The 10 crystals of space group Cm that contain phosphorus are searched for a formation energy of -0.3022 eV/atom, within 0.0100 eV/atom, by calculating one candidate at a time with PBEsol in VASP 6.6.1. Each candidate's mean atomic mass is known beforehand and listed below.

| candidate | mean atomic mass (u) |
|---|---|
| Ga6SbAsP4 | 61.6 |
| AlGa2In2As4P | 72.7 |
| Al5In3Sb2As2P4 | 62.3 |
| Ga2In2Sb3P | 95.7 |
| AlGa5PN5 | 39.7 |
| CdGe2SnP4 | 62.5 |
| Al3GaBi2SbP | 90.2 |
| AlGa2In2As3P2 | 68.3 |
| Ga4InP5 | 54.9 |
| GaBP2 | 35.6 |

In earlier results for crystals of space group Cm that contain phosphorus, the formation energy is mostly higher where the mean atomic mass is higher. Candidates are chosen accordingly. For AlGa5PN5, the first candidate, the formation energy is -0.5780 eV/atom. Too low, hence a higher mean atomic mass. AlGa2In2As3P2, at 68.3 u, gives -0.2984 eV/atom. The result is within the tolerance, and this crystal is the one sought.